The aim is the biaxial strain in the (001) plane at which HfTi3Si4 (Pm) has a density of 6.04 g/cm³, within 0.01 g/cm³. Runs with PBEsol in VASP are used to find it. The available settings are limited to -1, -0.5, 0, +0.5 and +1 %.

The run at 0 % comes first and gives 5.97 g/cm³. It is known that stretching a crystal usually lowers its density. The value so far being too low, -0.5 % was chosen next and gave 6.01 g/cm³.

By a straight line through the two latest values, the target lies at about -0.88 %. At -1 %, the nearest setting, the result is 6.04 g/cm³. The target of 6.04 g/cm³ is met within the tolerance, and the search is complete.